This section finds the biaxial strain in the (001) plane that gives TiVFe2 (P4/mmm) a density of 7.43 g/cm³. The tolerance is 0.01 g/cm³. PBEsol calculations in VASP are used. The available settings are -1, 0, +1 and +2 %. No other settings can be run.

First run: 0 %, giving 7.36 g/cm³.

The last result is too low, and stretching a crystal usually lowers its density. The next setting is -1 %. It yields 7.43 g/cm³.

That is close enough to 7.43 g/cm³. No further runs are needed.